At which pressure does the lattice parameter a of Al3GaSb4 (P-4m2) come to 4.19 Å, within 0.01 Å? This is found out here by a series of calculations with PET-MAD-S 1.6, carried out in UPET 0.3.1. Calculations can be run only at the following settings: 0, 2, 4 and 8 GPa.

At 0 GPa, the first run gives 4.36 Å. The result obtained so far is too high. This can be corrected by using the fact that pressure usually shortens the lattice parameters. On that basis 4 GPa is chosen, giving 4.27 Å. The next setting is found with a straight line through the last two runs, which meets the target at about 7.6 GPa. At 8 GPa, the nearest setting available, a value of 4.19 Å is obtained. This is within the tolerance, so the search is complete.